At what biaxial strain in the (001) plane does the mean nearest-neighbour distance of TaNbV2O8 (C222) reach 1.9930 Å, within 0.0006 Å? To be settled by SevenNet-0 calculations in SevenNet. We are restricted to -4.5, -3, -1.5 and 0 %. Any other setting cannot be run.

At 0 % the result is 2.0055 Å. As the value is too high and stretching a crystal usually moves its atoms apart, the search moves to -1.5 %. This gives 2.0015 Å. A straight line through the last two runs reaches the target at about -4.7 %. Nearest available setting is -4.5 %, which gives 1.9931 Å. The run at -4.5 %, with 1.9931 Å, is close enough to 1.9930 Å. Total: three runs.